Which biaxial strain in its plane brings the minimum direct gap of Ge2TeSe (single layer) to its target value

The question for this part of the work was at what biaxial strain in its plane the minimum direct gap of Ge2TeSe (single layer) comes to 0.69 eV, within 0.02 eV. We answered it with LDA calculations in GPAW. The set of settings we were able to run comprises 0, +1.5, +3 and +6 % and nothing else.

Our starting point was 0 %, where the calculation gave 0.51 eV.

Since the first result was too low and had come from a setting at the edge of the range, every remaining candidate lay on a single side of it. The search moved to +3 %, and this run gave 0.68 eV. That is close enough to the target of 0.69 eV, and no further runs were needed.